**Target lattice parameter c for In2B3As2N3 (R3m): scan of pressure**

At which pressure does the lattice parameter c of In2B3As2N3 (R3m) reach 48.11 Å within 0.07 Å? Determined by calculations with r2SCAN+rVV10 in the unnamed code. Runs are possible only at 0, 1.5, 3, 4.5 and 6 GPa.

Run 1 at 3 GPa: 48.41 Å. The result is too high, and pressure usually shortens the lattice parameters. The search therefore continues with 6 GPa, giving 47.78 Å. The last two runs, joined by a straight line, put the target near 4.4 GPa. At 4.5 GPa, the closest setting available: 48.08 Å. That matches 48.11 Å within tolerance, and the search stops here, after three runs.

Runs in chronological order:

| pressure (GPa) | c (Å) |
|---|---|
| 3 | 48.41 |
| 6 | 47.78 |
| 4.5 | 48.08 |